### Search for a chosen band gap among crystals of space group P-1

A band gap of 0.61 eV, within 0.05 eV, is sought among 10 crystals of space group P-1. Candidates are calculated one after another with r2SCAN+D3(BJ) in GPAW. Earlier calculations provide the formation energy of all candidates. They are collected in the table below.

```
candidate,formation energy (eV/atom)
CuSiH12N2O6,-1.0271
ZrHf3Se8,-1.5672
Hf2TeSeS2,-1.5837
Ge3Se2S4,-0.3068
CuGeH12N2O6,-0.9027
Sn3Se4S2,-0.4958
Hf3Se2S4,-1.7877
MnS2,-0.5936
Al2Ge4O11,-2.1717
Sb2Te2Se,-0.1711
```

For crystals of space group P-1, earlier results link a higher formation energy with a smaller band gap in most cases. The choice of the next candidate followed this rule. The first calculation, for Sb2Te2Se, gives 0.27 eV. The value is too low. The search moves to a lower formation energy. Sn3Se4S2, with -0.4958 eV/atom, gives 1.13 eV. A straight line through the two latest results points to a formation energy near -0.2995 eV/atom. Ge3Se2S4 has a formation energy of -0.3068 eV/atom, the closest among those left. The result is 0.59 eV. The crystal meets the condition. The search took three runs.